You wanted to know what share of Se replaced by S brings the bulk modulus of CdSe (zinc blende) to 58.85 GPa, give or take 0.60 GPa. I ran PET-MAD-S 1.6 calculations in UPET to find out. We can run at 0, 25, 50, 75 and 100 %, but not at anything in between or beyond those.

I started at 75 %, which gave 57.60 GPa. Since the result is below the target and one run says nothing about the direction, I ran a second calculation at 100 %, which came to 60.53 GPa. So the search ends without a match. The target, 58.85 GPa, falls between the results for the neighbouring settings 75 % and 100 %, and neither is within the tolerance. The closest result is 57.60 GPa, for 75 %. On a straight line between the two, the target would be met at about 86 %.